For NaCl (rock salt), the biaxial strain in the (110) plane giving a volume per atom of 23.72 Å³ within 0.08 Å³ is sought by calculation (PBE, Quantum ESPRESSO). Runs can be set up at -1.2, 0, +1.2 and +2.4 %. Intermediate settings are not possible.

Starting at −1.2 %, the result is 22.85 Å³. The value is too low. Stretching a crystal usually gives it more volume, so the search moves to 0 %, which gives 23.20 Å³. Same direction, further: run at +2.4 %, giving 23.95 Å³. From a linear estimate through the last two points, the target lies at about +1.7 %. The nearest setting available is +1.2 %, which gives 23.57 Å³. The target 23.72 Å³ falls between the results of the neighbouring settings +1.2 % and +2.4 %. Neither is within tolerance. Best available: +1.2 %, 23.57 Å³. By linear interpolation the target would be reached near +1.7 %.

For reference, the full sequence of runs is tabulated below.

```
strain (%),volume per atom (Å³)
-1.2,22.85
0,23.20
2.4,23.95
1.2,23.57
```